Screening crystals that contain antimony for a chosen elastic constant C12

Which of these 11 crystals that contain antimony has an elastic constant C12 of 7 GPa, within 1 GPa? To answer that, the candidates were calculated one at a time with PET-MAD-S 1.6+D3(BJ) in UPET 0.3.1.

Earlier calculations give the volume per atom for every candidate, listed here:

<table>
<tr><th>candidate</th><th>structure</th><th>volume per atom (Å³)</th></tr>
<tr><td>InSb</td><td>wurtzite</td><td>34.390</td></tr>
<tr><td>CsHgSb</td><td>P6_3/mmc</td><td>39.707</td></tr>
<tr><td>In3SbAsP</td><td>P3m1</td><td>29.062</td></tr>
<tr><td>AlGa4Sb5</td><td>I-4</td><td>28.550</td></tr>
<tr><td>SrCa2SbN</td><td>P4/mmm</td><td>24.091</td></tr>
<tr><td>BiSbI6</td><td>R3</td><td>41.550</td></tr>
<tr><td>Sb2Te2S</td><td>P3m1</td><td>29.636</td></tr>
<tr><td>AlInSbAs</td><td>P3m1</td><td>28.473</td></tr>
<tr><td>SbAsI6</td><td>R3</td><td>38.784</td></tr>
<tr><td>B6Sb</td><td>R-3m</td><td>10.141</td></tr>
<tr><td>ScSbTeSe2</td><td>R3m</td><td>27.237</td></tr>
</table>

Among crystals that contain antimony, a larger volume per atom has mostly gone with a lower elastic constant C12 in earlier results. I used that to guide the choice. Starting with In3SbAsP, the calculated elastic constant C12 is 39 GPa. This is more than the target, which points toward a larger volume per atom. CsHgSb, with 39.707 Å³, gives 22 GPa. The value is too high. Going to a larger volume per atom leads to BiSbI6 at 41.550 Å³, which gives 7 GPa. That is close enough to 7 GPa, so the search stops with this crystal.